The aim is to find the strain along [010] under uniaxial stress at which the transverse strain of LaCuS2 (P2_1/c) reaches 0.49 %, within 0.08 %. This is determined from SevenNet-0 calculations in SevenNet. Results can be obtained for -2, -1, +1 and +2 %, and for no setting in between or beyond.

The initial run is at +2 %. It gives -0.54 %. So far the result is too low. It is known that a crystal that is stretched in one direction usually shrinks across it. This points to +1 % as the next setting, and it gives -0.30 %.

Fitting a straight line to the last two results puts the target near -2.3 %. The run is made at -2 %, the nearest available setting, giving 0.72 %. A straight line through the last two runs reaches the target at about -1.3 %. The nearest available setting is -1 %, which gives 0.34 %. Between -2 % and -1 % no further setting is available, and the target of 0.49 % falls between their results. Neither is close enough. -1 % comes nearest with 0.34 %. A linear estimate puts the target at roughly -1.4 %.